Candidates are drawn from 9 crystals that contain silicon, and for each in turn the minimum direct gap is calculated with revPBE in GPAW 26.7.0. The aim is a value of 4.68 eV, within 0.10 eV. All structures used here had first been relaxed with PBE. The known mean atomic masses of the candidates are as follows.

```
candidate        mean atomic mass (u)
SiGeO4 (P2_1/c)                    27
Si2GeO6 (C222)                     25
In2Si2O7 (C2/m)                    36
SiGeS4 (P2_1)                      38
ZrSi5N8 (Pm)                       25
Mg2SiSnN4 (I-4)                    31
GeSiC2 (R3m)                       31
Si5SnC6 (P3m1)                     28
MgSiO3 (Ibam)                      20
```

Within crystals that contain silicon, earlier work shows that a smaller minimum direct gap is mostly found together with a higher mean atomic mass, and candidates are chosen accordingly.

GeSiC2 is taken first. Its minimum direct gap is 2.05 eV. The value lies below the target, so Si2GeO6, whose mean atomic mass of 25 u is lower, is calculated next, giving 4.70 eV. That result is within the tolerance, and this crystal is therefore the one sought.